Finding the share of V replaced by Nb at which V3As (Pm-3n) reaches a target volume per atom

To find the share of V replaced by Nb that brings the volume per atom of V3As (Pm-3n) to 15.24 Å³ (tolerance 0.20 Å³), we ran a series of PET-OMAD-S calculations in UPET. Only the settings 0, 33.3, 50, 83.3 and 100 % are accessible in the present set of runs.

Starting from 33.3 %, we obtain 14.13 Å³. This is too low. Since one run does not show which direction to take, a second run was made at 0 %, giving 12.79 Å³. The linear estimate from the last two runs is about 61 %. Choosing the nearest setting, 50 %, gives 14.73 Å³. The last step went in the right direction but not far enough, so we continued to 83.3 %, which gives 15.96 Å³. Neither 50 % nor 83.3 %, which are neighbouring settings, gives a result within the tolerance, although the target of 15.24 Å³ lies between their values. The closest result is that of 50 %, namely 14.73 Å³. A linear estimate between the two points gives about 64 %.